Using LDA in GPAW, I calculate the shear modulus of 8 crystals that contain indium one at a time until one reaches 34.34 GPa within 0.50 GPa. I list below the known mean nearest-neighbour distance of the candidates, as obtained in earlier calculations.

| candidate | mean nearest-neighbour distance (Å) |
|---|---|
| CaIn (CsCl type) | 3.233 |
| AlInAs2 (R3m) | 2.477 |
| Li2InAg (F-43m) | 2.764 |
| YIn (CsCl type) | 3.167 |
| Al2InAs2P (I-4m2) | 2.437 |
| In4SbAs2P (P-42m) | 2.595 |
| GaInAsP (R3m) | 2.416 |
| In4AsP3 (I-42m) | 2.530 |

The choice follows what earlier results show for crystals that contain indium, namely that the shear modulus tends to fall as the mean nearest-neighbour distance rises. First I calculate YIn and get 24.15 GPa. Since this falls short, the next candidate should have a smaller mean nearest-neighbour distance. I choose In4SbAs2P, at 2.595 Å, and get 26.72 GPa. The result is below the target. Next is GaInAsP, with a smaller mean nearest-neighbour distance of 2.416 Å, which gives 38.41 GPa. Linear estimate from the last two runs: a mean nearest-neighbour distance of about 2.478 Å. Of those left, AlInAs2 (2.477 Å) is nearest and gives 34.05 GPa. This crystal meets the target, and I end the search.